The search covers 13 chlorine-doped crystals. For each candidate, MACE calculates the change in volume per atom with MACE-MPA-0. The target is 6.17 %, with a tolerance of 0.30 %.

Each candidate has a distance to the site's neighbours from earlier calculations. These values are collected in the following table.

<table>
<tr><th>candidate</th><th>crystal structure</th><th>defect</th><th>mean distance to neighbours (Å)</th></tr>
<tr><td>KLaTi2O6</td><td>Amm2</td><td>Cl-doped, cell of 30 atoms</td><td>2.373</td></tr>
<tr><td>AlAgTe2</td><td>I-42d</td><td>Cl-doped, cell of 32 atoms</td><td>3.158</td></tr>
<tr><td>GeSnO4</td><td>Cmmm</td><td>Cl-doped, cell of 24 atoms</td><td>2.413</td></tr>
<tr><td>LaB4C2</td><td>Amm2</td><td>Cl-doped, cell of 28 atoms</td><td>2.597</td></tr>
<tr><td>TiNbInC</td><td>P-6m2</td><td>Cl-doped, cell of 32 atoms</td><td>2.396</td></tr>
<tr><td>Hf5Te4</td><td>I4/m</td><td>Cl-doped, cell of 27 atoms</td><td>2.949</td></tr>
<tr><td>BaSrRu2O6</td><td>Amm2</td><td>Cl-doped, cell of 30 atoms</td><td>2.254</td></tr>
<tr><td>Zr2CN</td><td>P-3m1</td><td>Cl-doped, cell of 36 atoms</td><td>2.566</td></tr>
<tr><td>Ag5Pb2O6</td><td>P-31m</td><td>Cl-doped, cell of 26 atoms</td><td>2.794</td></tr>
<tr><td>Zr4O</td><td>R-3</td><td>Cl-doped, cell of 30 atoms</td><td>2.459</td></tr>
<tr><td>Mg3Se2S</td><td>P3m1</td><td>Cl-doped, cell of 24 atoms</td><td>2.788</td></tr>
<tr><td>Mg6TeSe3S2</td><td>P3m1</td><td>Cl-doped, cell of 48 atoms</td><td>2.812</td></tr>
<tr><td>In2CO</td><td>P3m1</td><td>Cl-doped, cell of 36 atoms</td><td>2.658</td></tr>
</table>

Earlier results for chlorine-doped crystals show that those with a larger distance to the site's neighbours mostly have a smaller change in volume per atom. This guides the choice of candidates.

Cl-doped Zr4O is calculated first. It gives 2.13 %.

The result lies below the target. The search moves to a smaller distance to the site's neighbours. The next candidate is Cl-doped KLaTi2O6, with 2.373 Å. It yields 6.34 %.

The sought crystal has been found. No further candidates are checked.